The question here: at what biaxial strain in the (0001) plane does the mean nearest-neighbour distance of ScMn3Fe3Sn6 (P6mm) reach 2.7297 Å, within 0.0010 Å? We answer it with SevenNet-0 calculations in SevenNet. Calculations can be done at -0.75, 0, +0.75 and +1.5 % and at no other settings.

At 0 %, the first result is 2.7393 Å. We are too high at the moment. Recall that stretching a crystal usually moves its atoms apart. Following that, we try -0.75 % next, which gives 2.7295 Å. This lands close enough to 2.7297 Å, and we stop.